At what strain along [010] under uniaxial stress does the volume per atom of SiGe4C5 (Cm) come to 12.132 Å³, within 0.004 Å³? To find out, we ran MACE-MPA-0 calculations in MACE 0.3.16 at several settings. Because runs can only be done at 0, +0.5, +1 and +1.5 %, the question has to be settled at one of these settings.

A first run at 0 % comes out at 12.080 Å³. Our current value is too low. Physics points the way here: stretching a crystal usually gives it more volume. Following that, we moved to +0.5 % and obtained 12.107 Å³.

A linear estimate based on the last two runs suggests about +0.96 %, so the next run is at +1 %, which comes out at 12.135 Å³. This meets the tolerance, and the search is finished.